Setting the biaxial strain in the (010) plane to hit a target density for Ba3Ti2SnO9 (Cmmm)

I looked for the biaxial strain in the (010) plane at which Ba3Ti2SnO9 (Cmmm) has a density of 6.520 g/cm³, within 0.010 g/cm³. The runs used rigid-ion Morse in LAMMPS 22 Jul 2025. Keep in mind that the settings are limited to -0.75, 0, +0.75 and +1.5 %.

The starting point was 0 %, which gave 6.452 g/cm³.

The value so far is too low. We know that stretching a crystal usually lowers its density. So I tried -0.75 % next. It gives 6.520 g/cm³. This lies within the tolerance of the target. The search took two runs.